# Finding the biaxial strain in the (11-20) plane at which Mg2Zn3Cd3O8 (P3m1) reaches a target volume per atom

Target: a volume per atom of 13.41 Å³ ± 0.02 Å³ for Mg2Zn3Cd3O8 (P3m1). Runs with PBEsol in VASP 6.6.1 vary the biaxial strain in the (11-20) plane until the target is met. Runs are possible only at -1.2, 0, +1.2 and +2.4 %.

At −1.2 %, the first result is 13.31 Å³. The current result is too low. It is known that stretching a crystal usually gives it more volume. This points to +1.2 %, which gives 13.55 Å³. By a straight line through the two latest runs, the target falls at about −0.2 %. The closest setting, 0 %, yields 13.42 Å³. The result is close enough to the target of 13.41 Å³. The search stops here.